### Finding the biaxial strain in the (0001) plane that gives Ru6SiGe2 (P-6) a target volume per atom

For Ru6SiGe2 (P-6), the volume per atom should come to 13.73 Å³, within 0.01 Å³. Calculations with PBEsol in VASP determine the biaxial strain in the (0001) plane needed. Calculations are available only at the following settings: -1, -0.5, 0, +0.5 and +1 %.

At 0 %, the result is 13.84 Å³. So far the result is too high. It is known that stretching a crystal usually gives it more volume. The search therefore continues with -0.5 % and obtains 13.76 Å³. Moving further in the same direction, to -1 %, gives 13.69 Å³. The search ends without a match. Settings -1 % and -0.5 % are neighbours, and their results enclose the target of 13.73 Å³, yet both miss the tolerance. Closest is -0.5 % at 13.76 Å³. Linear interpolation places the target near -0.71 %.